### Searching films with (10-10) faces for a given surface energy

We're looking among 12 films with (10-10) faces for one with a surface energy of 1.08 J/m², to within 0.05 J/m². We work through them one by one, using CHGNet 0.3.0 in the chgnet package. Let's start from what we have: the mean nearest-neighbour distance of every candidate, known from earlier calculations.

```
candidate          crystal structure    film  mean nearest-neighbour distance (Å)
PdTe2(10-10)               CdI2 type  14.1 Å                               2.7022
Co2PdSi6(10-10)                P-3m1   9.8 Å                               2.2912
CoPdO2(10-10)                   R-3m   6.6 Å                               1.9031
Ag(10-10)                   P6_3/mmc   7.6 Å                               2.8911
NbReSi(10-10)                  P-62m  11.8 Å                               2.5354
FeSb(10-10)                NiAs type   6.8 Å                               2.5448
Mg2ZnO3(10-10)                 P-3m1  10.4 Å                               2.0089
CuBi(10-10)                NiAs type   3.8 Å                               2.6506
Cd6TeSe2S3(10-10)               P31m  19.5 Å                               2.5896
TiPdGe(10-10)                  P-62m   7.6 Å                               2.5604
AlIn2P3(10-10)                 P-3m1   6.5 Å                               2.4829
Fe2Si(10-10)                   P-3m1   6.8 Å                               2.3323
```

So to pick the next candidate, we lean on what earlier results show for films with (10-10) faces: those with a larger mean nearest-neighbour distance mostly have a lower surface energy. First up is Ag(10-10): 0.52 J/m². Since the result is below the target, we pick Cd6TeSe2S3(10-10) with its smaller mean nearest-neighbour distance of 2.5896 Å. That gives 0.15 J/m². So Cd6TeSe2S3(10-10) took us further from the target, even though mean nearest-neighbour distance said otherwise. Mean nearest-neighbour distance is only a rough guide, and the search continues. Since the result is below the target, we pick Mg2ZnO3(10-10) with its smaller mean nearest-neighbour distance of 2.0089 Å. That gives 2.04 J/m². A straight line through the last two results puts the target at a mean nearest-neighbour distance of about 2.3039 Å. The closest remaining candidate is Co2PdSi6(10-10), at 2.2912 Å, and it gives 1.09 J/m². That matches the target of 1.08 J/m² within the tolerance, so this crystal is the one we wanted.